This report covers a search among 11 crystals that contain scandium for a mean nearest-neighbour distance of 2.177 Å within 0.020 Å. Each candidate is calculated separately with PBEsol in VASP 6.6.1. The mean atomic mass is already known for all candidates and is listed as follows.

```
candidate     structure  mean atomic mass (u)
Sc2TiAgN4         P-6m2                  37.7
Y2Sc2GaN5          C2/m                  40.7
Sc4TiPN4             Cm                  31.5
Lu2ScInN4         I-4m2                  70.7
NaScMn4As4         C2/m                  58.7
Sc2V2NiAu        P4/mmm                  74.6
ScTaPb2O6        P4/mmm                  73.6
ScNb2AlO8          C222                  32.1
LuScSi2O7            C2                  35.3
La2Sc4GaInN8       Cmmm                  47.1
CsRb2ScF6          I4/m                  46.3
```

For crystals that contain scandium, earlier results link a higher mean atomic mass to a mostly larger mean nearest-neighbour distance. The next candidate is chosen on that basis. Sc2V2NiAu is calculated first and gives 2.697 Å. The value exceeds the target. Next is Sc2TiAgN4, which has a lower mean atomic mass (37.7 u). Result: 2.043 Å. A straight line through the last two results puts the target at a mean atomic mass of about 45.3 u. Of the remaining candidates, CsRb2ScF6 (46.3 u) is nearest. It gives 2.264 Å. The last two results, joined by a straight line, point to a mean atomic mass of roughly 42.9 u. Next: Y2Sc2GaN5 (40.7 u), result 2.185 Å. The value agrees with 2.177 Å within tolerance, which identifies this crystal as the one being searched for.